Finding the biaxial strain in the (001) plane that gives MnN (I4/mmm) a target volume per atom

I look for the biaxial strain in the (001) plane that gives MnN (I4/mmm) a volume per atom of 8.243 Å³, within 0.030 Å³. Method: LDA, run in the unnamed code. Only -1, 0, +1 and +2 % can be computed, so I stay with those.

First run, at 0 %: 8.059 Å³.

So far the result is too low. I know that stretching a crystal usually gives it more volume. That points to +1 %, and there I got 8.191 Å³.

Right way, too small a step. I try +2 %, which gives 8.325 Å³.

No setting meets the tolerance. The target lies between the results of +1 % and +2 %, but neither is close enough. The closer one is +1 %, with 8.191 Å³. A straight line between the two results reaches 8.243 Å³ at about +1.4 %.

The runs described above, in the order they were made:

```
strain (%)  volume per atom (Å³)
0                          8.059
1                          8.191
2                          8.325
```